The task is to find which of 10 crystals of space group P4mm has an effective hole mass of 1.6 mₑ, within 0.1 mₑ. The effective hole mass is computed with r2SCAN+rVV10 in VASP, one candidate at a time.

The table below lists the band gap of each candidate, taken from earlier calculations.

| candidate | band gap (eV) |
|---|---|
| Na2Cu2TeSe | 0.8 |
| MgSnS2 | 0.9 |
| MgCdSn2O4 | 1.3 |
| MgSnO2 | 1.7 |
| Pb4TeSe3 | 0.4 |
| GeSnS2 | 0.3 |
| MgSn5O6 | 0.5 |
| PtGeO2 | 0.9 |
| CdGeO2 | 0.7 |
| MgSn5S6 | 0.4 |

Earlier results for crystals of space group P4mm show that those with a larger band gap mostly have a larger effective hole mass. We use this to guide the choice of the next candidate. First up is CdGeO2, with a calculated effective hole mass of 1.0 mₑ. That is below the target, so the next candidate should have a larger band gap: MgCdSn2O4, whose band gap is 1.3 eV. It gives 0.6 mₑ. MgCdSn2O4 went the wrong way, contrary to the rule of thumb. Clearly the band gap does not decide everything here, and we carry on. Since the value is too low, the next choice is MgSnO2, whose band gap of 1.7 eV is larger. It yields 1.6 mₑ. That meets the requirement, and this crystal is the one the search was after. The search took three runs.